An electron affinity of 2.39 eV, within 0.02 eV, is targeted for GeSiC2 (R3m) by varying the thickness of a hydrogen-capped film with (11-20) faces. All runs were made in Quantum ESPRESSO with PBEsol. Only a fixed set of settings can be used for the runs, namely 4.7, 6.3, 7.9 and 9.5 Å.

At 4.7 Å, a value of 2.28 eV is obtained. 7.9 Å was taken next, giving 2.72 eV. This follows because the first run, made at an extreme setting, was too low, so only settings on one side were left. The target lies between the results at 4.7 Å and 7.9 Å, so 6.3 Å is tried next. It gives 2.40 eV. The target of 2.39 eV is thus met within tolerance, and the search stops here.